# Screening crystals that contain hafnium for a given formation energy

To find which of 16 crystals that contain hafnium has a formation energy of −0.4755 eV/atom within 0.0900 eV/atom, we run rev-vdW-DF2 calculations in VASP 6.6.1, one candidate at a time.

For guidance, the table below gives the known mean atomic mass of every candidate.

<table>
<tr><th>candidate</th><th>structure</th><th>mean atomic mass (u)</th></tr>
<tr><td>HfGeSnC</td><td>P3m1</td><td>95</td></tr>
<tr><td>HfTi3Se8</td><td>P-3m1</td><td>79</td></tr>
<tr><td>HfWO5</td><td>Pmc2_1</td><td>63</td></tr>
<tr><td>HfPtSe2S2</td><td>Cm</td><td>99</td></tr>
<tr><td>HfSnTe4</td><td>P2/m</td><td>135</td></tr>
<tr><td>Hf2SnS6</td><td>C2/m</td><td>74</td></tr>
<tr><td>HfTiSe2S2</td><td>Pm</td><td>75</td></tr>
<tr><td>HfCdGe2O5</td><td>P3m1</td><td>57</td></tr>
<tr><td>ZrHfS4</td><td>P3m1</td><td>66</td></tr>
<tr><td>HfTeS</td><td>C2/m</td><td>113</td></tr>
<tr><td>HfCl3</td><td>R-3</td><td>71</td></tr>
<tr><td>HfSeS</td><td>Cm</td><td>97</td></tr>
<tr><td>MgHf2GeO6</td><td>R3</td><td>55</td></tr>
<tr><td>HfCrTe2S2</td><td>P2/m</td><td>92</td></tr>
<tr><td>HfSi2</td><td>Cmcm</td><td>78</td></tr>
<tr><td>HfTaSe4</td><td>P2/m</td><td>113</td></tr>
</table>

Earlier results for crystals that contain hafnium show that those with a higher mean atomic mass mostly have a higher formation energy, which helps guide the choice here.

The search opens with HfPtSe2S2, and its formation energy is −0.9156 eV/atom. Too low, so a higher mean atomic mass is called for. The next choice is HfTeS, at 113 u, and it yields −1.2498 eV/atom. This moves away from the target despite the rule of thumb, a reminder that the mean atomic mass is only a rough guide. We continue with HfTeS set aside. Since the result is below the target, the next candidate should have a higher mean atomic mass. We pick HfSnTe4 (135 u), which gives −0.4321 eV/atom. It therefore matches the target of −0.4755 eV/atom, and the search is complete.